I looked for the biaxial strain in the (0001) plane that gives ZnS (wurtzite) a minimum direct gap of 2.43 eV, allowing 0.01 eV either way. The calculations use LDA in SIESTA. The available runs cover 0, +0.75, +1.5 and +2.25 % and nothing in between.

Starting at +0.75 %, I obtain 2.49 eV.

The result lies above the target. I do not yet know which way to go, so I try +1.5 %, which gives 2.43 eV. That is within the tolerance, so I ended the search here after two runs.